### Dependence of the volume per atom of GaIn3As2P2 (Cm) on biaxial strain in the (010) plane

The target is a volume per atom of 26.311 Å³ for GaIn3As2P2 (Cm), within 0.050 Å³. The corresponding biaxial strain in the (010) plane is located by a sequence of MACE-MPA-0 calculations in MACE 0.3.16. Calculations can be carried out only at -1.6, -0.8, 0, +0.8 and +1.6 %.

A first calculation at 0 % gives 26.554 Å³. The current value is too high. It is known that stretching a crystal usually gives it more volume. The search therefore moves to −1.6 %, which yields 26.052 Å³.

From a linear estimate based on the last two runs, the target lies at about −0.77 %. The next run is therefore made at −0.8 %, the nearest available setting, and gives 26.300 Å³. Since this is within the tolerance, the search terminates here, having required three runs.